**Matching a target elastic constant C13 within a set of crystals of space group P3m1**

Among 10 crystals of space group P3m1, we look for an elastic constant C13 of 82 GPa. A deviation of up to 2 GPa is accepted. Candidates are calculated one by one with PET-MAD-S 1.6, using UPET 0.3.1.

The table lists the mean nearest-neighbour distance for each candidate. These values come from earlier calculations.

| candidate | mean nearest-neighbour distance (Å) |
|---|---|
| CuPdSnSb | 2.678 |
| GaInBi2 | 2.798 |
| Mg2Cu4Se3S3 | 2.331 |
| NaPdPtSb | 2.713 |
| In6PN5 | 2.188 |
| Cd4TeSeS2 | 2.597 |
| Al2InAsP4 | 2.384 |
| Mg4TeSe2S | 2.559 |
| Ga2In4Sb3P3 | 2.577 |
| GaAlN2 | 1.906 |

Earlier results for crystals of space group P3m1 give a useful rule. A larger mean nearest-neighbour distance mostly comes with a lower elastic constant C13. So the mean nearest-neighbour distance guides the choice.

The first candidate is GaInBi2. Its elastic constant C13 comes out at 19 GPa.

This is too low. So the next crystal should have a smaller mean nearest-neighbour distance. We take In6PN5, with mean nearest-neighbour distance 2.188 Å. It gives 82 GPa.

So the search ends with this crystal, close enough to 82 GPa.